The goal is a crystal with a volume per atom of 25.222 Å³, within 0.800 Å³, from among 9 crystals that contain germanium. Each candidate is computed separately using PBE in VASP.

The table gives the known mean atomic mass for every candidate.

| candidate | structure | mean atomic mass (u) |
|---|---|---|
| Cu3Ag3GeSn | Pmm2 | 88.20 |
| Si3Ge4Sn | Cc | 61.69 |
| Ge7Sn2Pb3 | P3m1 | 113.95 |
| GeSb2Te4 | I-4m2 | 118.08 |
| YNi6Ge2Sn4 | P6/mmm | 81.63 |
| Zr3GeO8 | Amm2 | 39.52 |
| SiGe | R3 | 50.36 |
| ZnCuGe2O6 | R3 | 37.02 |
| SiGeO4 | P6_3mc | 27.45 |

Previous results for crystals that contain germanium relate the two properties. Those with a higher mean atomic mass mostly have a larger volume per atom, and this directs the choice. For the first candidate, Cu3Ag3GeSn, the calculated volume per atom is 16.414 Å³. The result falls short of the target. The next candidate should have a higher mean atomic mass, and GeSb2Te4, at 118.08 u, is chosen. It yields 32.396 Å³. A linear estimate places the target at a mean atomic mass of about 104.67 u. Among those not yet calculated, Ge7Sn2Pb3 comes closest with 113.95 u. It yields 30.521 Å³. The search yields no result. By the rule of the search and the values obtained so far, the required mean atomic mass is between 88.20 u and 113.95 u. The candidates not yet tried all fall outside this range. The closest value, 30.521 Å³, belongs to Ge7Sn2Pb3.